## Adjusting share of Pb replaced by Sn to reach a target lattice parameter c in CdPb3Te3Se (Pmmm)

The aim is to find the share of Pb replaced by Sn that brings the lattice parameter c of CdPb3Te3Se (Pmmm) to 8.6880 Å, to within 0.0090 Å. Each run is a calculation with PBEsol in SIESTA 5.4.2. Calculations are available only at 0, 16.7, 66.7, 83.3 and 100 %.

The search begins at 0 %, which gives 8.8383 Å. At the first setting, which lies at the edge of the range, the value was too high. The search continues on the only side left, with 66.7 %, and the result is 8.7318 Å. Drawing a straight line through the last two results puts the target near 94 %. The run is made at 100 %, the nearest available setting, and gives 8.6577 Å. By a linear estimate from the last two runs, the target lies at about 86 %. The closest setting that can be used is 83.3 %, and it gives 8.6914 Å. Since the value is now within the tolerance, no further runs are needed. The search took four runs in all.